At which biaxial strain in the (001) plane does GeSnN2 (Ima2) reach a volume per atom of 14.254 Å³, within 0.020 Å³? I worked this out with PBE calculations in VASP. Only -1, -0.5, 0, +0.5 and +1 % are available as settings for these runs.

The first run, at 0 %, gave 14.363 Å³.

With the current value too high, and given that stretching a crystal usually gives it more volume, the sensible next step was -1 %. It produced 14.134 Å³.

A straight line through the last two runs reaches the target at about -0.48 %. The nearest setting available is -0.5 %, which gave 14.249 Å³.

That was close enough, so the search ended after three runs.